# Biaxial strain in the (001) plane as a control on the in-plane stress of NiPtSiGe (Pm)

This search looks for the biaxial strain in the (001) plane that brings the in-plane stress of NiPtSiGe (Pm) to -6.215 GPa within 0.500 GPa. All runs use PET-MAD-S 1.6 in UPET. The available settings were limited to -2.4, -1.2, +1.2 and +2.4 %.

The search begins at +2.4 %, with a result of 4.847 GPa. The value so far is too high. Since more stretching needs more tensile stress, the next setting is +1.2 %, which gives 2.634 GPa.

Linear estimation from the last two runs gives about -3.6 %. At -2.4 %, the closest setting available, the result is -6.038 GPa. Here the target of -6.215 GPa is met within the tolerance, after three runs in total.